This search goes through 12 crystals of space group C2/c that contain oxygen to find a minimum direct gap of 1.6 eV, within 0.1 eV. We calculate the minimum direct gap with PBEsol in GPAW 26.7.0 for one crystal at a time. A relaxation with PBE precedes these calculations and supplies the structures.

The following table shows the mean atomic mass, known in advance for every candidate.

```
candidate,mean atomic mass (u)
MgSiO3,20.1
Ta2O5,63.1
TiSi2O6,22.2
GeO2,34.9
V2O5,26.0
Ag2PbO2,91.0
Nb2O5,38.0
Li6Hf2O7,34.0
LiAuO2,59.0
Li2CO3,12.3
GeSnO3,47.9
KBiO2,70.0
```

The choice follows a trend from earlier results for crystals of space group C2/c that contain oxygen: those with a higher mean atomic mass mostly have a smaller minimum direct gap.

We begin with Li2CO3 and obtain 5.2 eV.

Since the value is too high, we choose KBiO2, with a higher mean atomic mass of 70.0 u. The calculation gives 1.8 eV.

Too high, so we pick a crystal with a higher mean atomic mass, namely Ag2PbO2 at 91.0 u. It yields 1.6 eV.

With 1.6 eV, Ag2PbO2 meets the target of 1.6 eV, and the search ends after three runs.